At which pressure does the elastic constant C11 of HfCo2Si2 (I4/mmm) come to 350.4 GPa, within 2.0 GPa? Calculations with PBEsol in VASP are used to answer this. Only the settings 0, 2, 4 and 6 GPa were available for the runs.

The first run, at 0 GPa, gives 327.1 GPa.

With the first setting already at the limit of the range and its result too low, every remaining candidate lies on one side. Next in line is 4 GPa, with a result of 349.6 GPa. With this value inside the tolerance, the search stops after two runs.